**Finding the pressure for a set lattice parameter a in ScAl3 (Cu3Au type)**

The search varies the pressure until the lattice parameter a of ScAl3 (Cu3Au type) matches 4.0037 Å within 0.0090 Å, using PBEsol in GPAW. Only the settings 0, 4, 8 and 12 GPa are available for this search.

Starting at 0 GPa, the calculation gives 4.0749 Å. The value so far is too high. Since pressure usually shortens the lattice parameters, the search moves to 8 GPa, which gives 3.9746 Å.

A linear estimate from the last two runs puts the target near 5.7 GPa. The run at 4 GPa, the closest setting available, gives 4.0208 Å. No available setting meets the target of 4.0037 Å. It lies between the results for the neighbouring settings 4 GPa and 8 GPa, neither of which comes close enough. The nearer one, 4 GPa, gives 4.0208 Å, and linear interpolation places the target near 5.5 GPa.